Among 11 crystals that contain aluminium, we seek one with a formation energy of -2.245 eV/atom within 0.090 eV/atom. The formation energy is calculated for one candidate at a time with PBEsol in Quantum ESPRESSO.

The following table gives the known mean atomic mass for all candidates.

\begin{tabular}{lrr}
\hline
candidate & structure & mean atomic mass (u) \\
\hline
ScAlO3 & R-3 & 24.0 \\
Al4GaSb2AsP2 & C2 & 55.8 \\
Hf8Al4CN3 & P-3m1 & 99.4 \\
Al5Sb2P3 & I-4m2 & 47.1 \\
AlGa2In3N6 & Amm2 & 49.6 \\
Al3Ga2CuO8 & Cm & 29.4 \\
AlIn5As5P & Pm & 83.9 \\
AlGa5P6 & P31m & 46.8 \\
AlAgO2 & P6\_3/mmc & 41.7 \\
Al2Re & CdI2 type & 80.1 \\
Al3Ga2Sb4As & R3m & 78.2 \\
\hline
\end{tabular}

Within crystals that contain aluminium, a higher mean atomic mass has mostly been found together with a higher formation energy in previous results, and this observation informs which candidate is examined next.

The search starts with Al2Re, which gives -0.113 eV/atom. With the result too high, Al3Ga2CuO8 is selected for its lower mean atomic mass (29.4 u). Its calculated value is -2.262 eV/atom. This crystal is therefore the one sought, and the search ends after two runs.